This search looks for the biaxial strain in the (100) plane that brings the in-plane stress of TaW3S8 (Cm) to 3.1 GPa, with a tolerance of 0.6 GPa, using PBE+D3(BJ) calculations run in VASP. The available settings for this search are -2, -1, +1 and +2 %, so the answer has to be taken from these alone.

The initial setting is −1 %, and it gives −2.9 GPa.

Because more stretching needs more tensile stress, a result that is too low tells us which side of the range to try next. We therefore choose +2 % and obtain 5.3 GPa.

A straight line through the last two runs reaches the target at about +1.2 %. The nearest available setting is +1 %, which gives 2.7 GPa.

This is within the tolerance of the target, so the search ends here.